## Finding the strain along [110] under uniaxial stress that gives InP (zinc blende) a target volume per atom

The target is a volume per atom of 26.58 Å³ (within 0.01 Å³) for InP (zinc blende). Calculations with GFN1-xTB in tblite locate the required strain along [110] under uniaxial stress. Within this study, simulations are restricted to -2.25, -1.5, -0.75 and 0 %.

We start at 0 % and obtain 26.66 Å³.

Because stretching a crystal usually gives it more volume, a result that is too high points to -0.75 % as the next setting. This run gives 26.58 Å³. This value is within the tolerance, and the search stops here after two runs.